## Search over biaxial strain in the (0001) plane for the target band gap of Ga4TeSeS2 (P3m1)

The aim here is to find the biaxial strain in the (0001) plane at which Ga4TeSeS2 (P3m1) has a band gap of 0.16 eV, to within 0.01 eV. The runs were done with LDA in Quantum ESPRESSO. Structures were relaxed with PBE+D3(BJ) first, and the properties were then calculated on those fixed structures with a different method. Bear in mind that we can only look at -3.6, -2.4, -1.2 and 0 %, since those are the settings for which runs can be done here.

The search begins at -1.2 %, which gives 0.19 eV.
That is too high, and one run alone does not show which way to move, so a second run was made at -2.4 %. It gives 0.16 eV.
That is close enough to the target of 0.16 eV, and the search ends.